The question here is which pressure brings the volume per atom of GeAs2Te2S2 (Imm2) to 23.458 Å³, within 0.080 Å³. We answer it with PET-MAD-S 1.6 calculations in UPET 0.3.1. Results can be obtained for 0, 1, 2, 3 and 4 GPa and nothing in between.

At 4 GPa, the first calculation comes out at 23.287 Å³. With the current value too low, we can use a simple physical fact. Pressure lowers the volume per atom. Following this, the search moves to 3 GPa and obtains 23.688 Å³. No setting hits the target. The target of 23.458 Å³ lies between the results for 3 GPa and 4 GPa, two neighbouring settings, yet neither comes within the tolerance. The closest is 4 GPa, at 23.287 Å³. A straight line between the two results would reach the target at about 3.6 GPa.